We determine the share of F replaced by Cl at which the mean nearest-neighbour distance of Cs2SiF6 (Fm-3m) reaches 2.4040 Å within 0.0300 Å, using r2SCAN calculations in VASP. We considered exclusively the values 0, 33.3, 50, 83.3 and 100 %.

A first calculation at 33.3 % returns 2.1771 Å. Below target after one run, the search continues at 0 %, with a result of 2.0311 Å.

From a straight line through the two latest results, the target lies near 85 %. We use 83.3 %, the closest setting, and obtain 2.4116 Å. This value is within the tolerance, and the search stops here after three runs.